Which of 17 crystals that contain gallium has a band gap of 0.26 eV, within 0.05 eV? We calculate the band gap one candidate at a time with PBEsol in Quantum ESPRESSO 7.5. For each candidate, we already know the formation energy from previous calculations. The table collects these values.

| candidate | structure | formation energy (eV/atom) |
|---|---|---|
| Ga4InSbP4 | R3m | −0.25 |
| AlGa4InAs6 | Cm | −0.29 |
| Ga2InAsP2 | Cm | −0.31 |
| Ga2B3P5 | Imm2 | −0.25 |
| Ga2InSb3 | P3m1 | −0.09 |
| Y4GaN5 | R-3m | −1.49 |
| GaBAsN | P3m1 | −0.30 |
| Al3Ga2InAs3P3 | Cm | −0.39 |
| YAlGaN3 | Cc | −1.23 |
| Al5GaSbAs3P2 | Cm | −0.37 |
| Ga3AsN2 | R3 | −0.21 |
| Ga4B2As3N3 | Cm | −0.01 |
| AlGaSbN | R3m | −0.32 |
| Al2Ga2AsP3 | P3m1 | −0.44 |
| AlGa3SbAs3 | Pmm2 | −0.27 |
| Zn2GaAgS4 | Ama2 | −0.63 |
| Ga2PN | Pmn2_1 | −0.30 |

The choice of candidates follows earlier results for crystals that contain gallium, in which those with a higher formation energy mostly show a smaller band gap.

For Ga4InSbP4, the first candidate, we get 0.00 eV. We need a higher result, so we take Al3Ga2InAs3P3, with a lower formation energy of −0.39 eV/atom. The calculation gives 1.24 eV. From the last two points, a straight line gave about −0.28 eV/atom for the formation energy at the target. AlGa4InAs6, with −0.29 eV/atom, was nearest among those left and gave 0.36 eV. A straight line through the last two results puts the target at a formation energy of about −0.28 eV/atom. Of the crystals left, AlGa3SbAs3 comes nearest, with −0.27 eV/atom. It gives 0.30 eV. This is the crystal we look for, and no further candidates are needed.